Screening crystals that contain indium for a given minimum direct gap

The question was which of these 13 crystals that contain indium reaches a minimum direct gap of 1.2 eV, give or take 0.1 eV. I worked through them one by one with r2SCAN+rVV10 in VASP. All structures had been relaxed with PBEsol first, and I used them as they were. The mean atomic mass is already known for every candidate, and I list it below.

| candidate | structure | mean atomic mass (u) |
|---|---|---|
| In2S3 | Cc | 65.16 |
| AlGaIn2O6 | R3 | 42.23 |
| ScInS3 | P6_3/mmc | 51.19 |
| Al3InN4 | Pmn2_1 | 31.47 |
| InP | wurtzite | 72.90 |
| MgIn4CdO8 | F-43m | 51.71 |
| AlInAs2 | R3m | 72.91 |
| ScInO3 | R3c | 41.55 |
| KInTe2 | I4/mcm | 102.28 |
| GaInCu2S4 | I-4 | 54.98 |
| GaInCdO4 | R3m | 51.56 |
| RbInH4 | I-4m2 | 34.05 |
| Al3Ga2InSb6 | Cm | 88.81 |

From what we already know about crystals that contain indium, a smaller minimum direct gap usually comes with a higher mean atomic mass. That guided the next pick.

The first crystal I calculated was ScInS3, which gave 1.5 eV. That was too high. I tried GaInCu2S4 next, with a mean atomic mass of 54.98 u, which is higher, and found 0.8 eV. That was too low. I tried GaInCdO4 next, with a mean atomic mass of 51.56 u, which is lower, and found 1.1 eV. GaInCdO4 comes out at 1.1 eV, so the search ended there, after three runs in all.